Which of 10 crystals of space group P1 has a Debye temperature of 484.29 K, within 10.00 K? We calculate the Debye temperature for one candidate at a time, with PET-MAD-S 1.6 in UPET. This table lists the known mean atomic mass of each candidate.

```json
[
  {"candidate": "Al5InSbAs3P2", "mean atomic mass (u)": 54.85},
  {"candidate": "Mg4Si3GeN8", "mean atomic mass (u)": 22.89},
  {"candidate": "Zn2Sn2SbAsP2", "mean atomic mass (u)": 78.35},
  {"candidate": "TaNb3As3P", "mean atomic mass (u)": 89.43},
  {"candidate": "Al2GaInSbAs3", "mean atomic mass (u)": 73.13},
  {"candidate": "Ga2InB3As2P4", "mean atomic mass (u)": 46.70},
  {"candidate": "ZnAu2GeTe2Se2", "mean atomic mass (u)": 118.14},
  {"candidate": "Si3SnSe7S", "mean atomic mass (u)": 65.65},
  {"candidate": "In2Se2S", "mean atomic mass (u)": 83.93},
  {"candidate": "Hg2GeSnSb3P", "mean atomic mass (u)": 123.60}
]
```

Earlier results for crystals of space group P1 show that those with a higher mean atomic mass mostly have a lower Debye temperature. We use this to guide the choice. Starting with Si3SnSe7S, we get a Debye temperature of 213.11 K. That is too low, so the next crystal should have a lower mean atomic mass: Mg4Si3GeN8, with 22.89 u. It gives 818.29 K. Draw a straight line through the last two results: it reaches the target at a mean atomic mass of about 46.49 u. Among those left, Ga2InB3As2P4 with 46.70 u is nearest. Its result is 481.41 K. This is the crystal we were looking for.